The search looks for the pressure that brings the change in volume per atom of Ba2CuAuAs2 (P-6m2) to −9.03 % within 0.40 %, using PET-OMat-S calculations in UPET. Only the settings 2, 4, 6 and 8 GPa are available for runs.

The first run, at 8 GPa, gives −11.50 %. The first run was made at an end of the range, and its value falls short of the target. This leaves settings on one side only, and 6 GPa, run next, gives −9.16 %. With this result inside the tolerance, the search for −9.03 % is complete.